The aim is to identify, among 12 crystals of four elements, a crystal whose band gap is 4.6 eV within 0.1 eV. Candidates are calculated sequentially with GLLB-SC, using GPAW. Geometries were taken from a prior relaxation with PBE. The mean atomic mass of each candidate is already known and is listed below.

```
candidate     structure  mean atomic mass (u)
SrCaTeS             R3m                    72
ZrSiGeO6             P2                    32
MgCdTeS            P3m1                    74
AlGa3Cu4O8        P-3m1                    39
Zn3Be2Te3Se2        R3m                    75
ScAl2Ga3N6         P3m1                    33
Na4Au2SbAs         Amm2                    85
SiGeSn2N4          Pma2                    49
AlGa2SbAs2        I-4m2                    73
TaNb2AsO10           Pm                    43
Mg6Te3Se2S           Cm                    60
Ba2ZrTiO6         Fm-3m                    51
```

Within crystals of four elements, earlier results associate a higher mean atomic mass mostly with a smaller band gap, which guides the choice.

1. The first calculation, for ZrSiGeO6, gives 8.2 eV.
2. With the value too high, the next choice is Mg6Te3Se2S, whose mean atomic mass of 60 u is higher. The calculation gives 3.8 eV.
3. From the last two results, a linear estimate locates the target at a mean atomic mass of about 55 u. Ba2ZrTiO6, at 51 u, is the closest candidate left and gives 4.6 eV.

The value is within the tolerance of the target, so this is the crystal that was looked for, and three runs were needed.